We sought the share of Ti replaced by Al at which the density of TiB2 (P6/mmm) reaches 4.08 g/cm³, within 0.07 g/cm³, using r2SCAN calculations in VASP 6.6.1. Runs can be carried out only at 0, 33.3, 66.7 and 100 %, with no intermediate settings.

The search starts at 0 % with a result of 4.50 g/cm³.

With the first run placed at one end of the range of settings and its result too high, all remaining candidates lie on a single side. Among them, 66.7 % comes next, and it gives 3.63 g/cm³.

The linear estimate based on the last two runs is about 32 %, and the closest setting that can be used, 33.3 %, gives 4.08 g/cm³.

With 4.08 g/cm³ at 33.3 %, the target of 4.08 g/cm³ is reached after three runs.